At what pressure does the change in volume per atom of NaScO2 (I4_1/amd) come to -3.40 % (within 0.20 %)? To find out, we ran PBEsol calculations in VASP. The available settings are 1.5, 3, 4.5 and 6 GPa, and no others can be run.

The first run, at 3 GPa, gives -2.33 %. That is too high, and from one run we cannot tell which way to go, so the second run is at 6 GPa. It gives -4.39 %. Drawing a straight line through the last two results puts the target near 4.6 GPa. We run the closest setting, 4.5 GPa, and get -3.39 %. This falls inside the tolerance, so the search is finished.